# Solution: tuning the mean nearest-neighbour distance of Si2GeSn (P3m1) through the strain along [11-20] under uniaxial stress

Question: for which strain along [11-20] under uniaxial stress is the mean nearest-neighbour distance of Si2GeSn (P3m1) equal to 2.4260 Å, within 0.0007 Å? I settle it with calculations at the PBEsol level in GPAW. For the calculations, I am limited to -1.6, -0.8, 0, +0.8 and +1.6 %.

At 0 % I obtain 2.4312 Å.

With the value too high, I use the fact that stretching a crystal usually moves its atoms apart and pick −1.6 % next. This gives 2.4240 Å.

I draw a straight line through the last two results. It meets the target near −1.16 %, so I run at −0.8 %, the closest setting, and get 2.4276 Å.

The results for −1.6 % and −0.8 % lie on either side of the target of 2.4260 Å, and there is no setting between them. Neither is within the tolerance. The closer one is −0.8 %, with 2.4276 Å. By linear interpolation the target corresponds to about −1.16 %.